Search over biaxial strain in the (001) plane for a set density in SiGe2SnO8 (Pmmm)

Target: a density of 5.73 g/cm³ for SiGe2SnO8 (Pmmm), within 0.01 g/cm³. The setting varied is biaxial strain in the (001) plane, and each run uses MACE-MPA-0 in MACE. The choice of setting is confined to -1.5, -0.75, 0, +0.75 and +1.5 %.

First run: 5.80 g/cm³ at 0 %. With the result too high and given that stretching a crystal usually lowers its density, the search moves to +1.5 %: 5.65 g/cm³. From the last two runs, a linear estimate places the target at roughly +0.70 %. The run at +0.75 %, the nearest setting, yields 5.72 g/cm³. The result is close enough to the target, and no further runs are needed.